Tuning the mean nearest-neighbour distance of Ba2ZrTiO6 (P4/mmm) through the pressure

Calculations with PBE+U in SIESTA 5.4.2 locate the pressure at which the mean nearest-neighbour distance of Ba2ZrTiO6 (P4/mmm) comes to 2.1470 Å, accepting a deviation of 0.0030 Å. We compute this quantity only at 0, 4, 8 and 16 GPa.

Starting at 0 GPa, we obtain a value of 2.2112 Å. With the current value too high, we turn to 8 GPa, because pressure usually brings the atoms closer together. This run yields 2.1761 Å.

From a linear estimate, the target lies at about 14.6 GPa. The nearest setting we can use is 16 GPa, and it yields 2.1476 Å. This run satisfies the tolerance and completes the search.